In this example we wanted to know at which biaxial strain in the (0001) plane the in-plane stress of Cd4TeSe2S (P3m1) reached 0.7 GPa, within 0.2 GPa. We answered this with PET-OMAD-S calculations in UPET. We could only run calculations at -2, -1, +1 and +2 %, so we limited the search to these settings.

The first run, at -2 %, gave -1.6 GPa. We were too low at this stage. Since more stretching needs more tensile stress, we moved to +1 %, on the side that should correct this. That run gave 0.8 GPa. The value lay within the tolerance, and the search was complete after two runs. An interpolation between the runs put the exact value of 0.7 GPa at about +0.87 %.